## Finding a given ionisation energy among films with (010) faces

The task is to find, among 8 films with (010) faces, one with an ionisation energy of 5.8 eV, within 0.1 eV. Candidates are calculated one by one with PBEsol+D3(BJ) in SIESTA. These calculations start from structures already relaxed with PBE. The band gap of every candidate has been calculated before. These values appear in the table.

| candidate | crystal structure | film | band gap (eV) |
|---|---|---|---|
| SiGeO4(010) | Cmmm | 12.4 Å | 1.943 |
| GaIn2SbAs2(010) | Imm2 | 13.1 Å | 0.491 |
| MgBe3O4(010) | Cm | 4.3 Å | 3.795 |
| Ga3Sb2As(010) | Imm2 | 19.3 Å | 0.213 |
| Al3GaAs3P(010) | Cm | 8.0 Å | 1.152 |
| GaIn3N4(010) | Cm | 5.2 Å | 0.431 |
| Zn3HgS4(010) | Cm | 3.9 Å | 2.939 |
| Mg2ZnO3(010) | Immm | 4.3 Å | 2.498 |

Earlier results for films with (010) faces show that a larger band gap mostly goes with a higher ionisation energy. This guides the choice among these candidates. Mg2ZnO3(010) is calculated first and gives 5.0 eV. Too low. Next comes MgBe3O4(010), whose band gap is larger at 3.795 eV. Its result is 5.8 eV. Its result meets the target of 5.8 eV. This crystal is the answer.